We want to find the biaxial strain in the (001) plane at which GaAs (zinc blende) has a volume per atom of 22.586 Å³, to within 0.040 Å³, using PET-MAD-S 1.6 calculations in UPET. Calculations are available only at the following settings: -3, -2, -1 and 0 %.

At 0 %, the first run gives 22.824 Å³. The value so far is too high. Since stretching a crystal usually gives it more volume, the next setting to try is -1 %, which gives 22.559 Å³. That is close enough to the target of 22.586 Å³, and the search stops.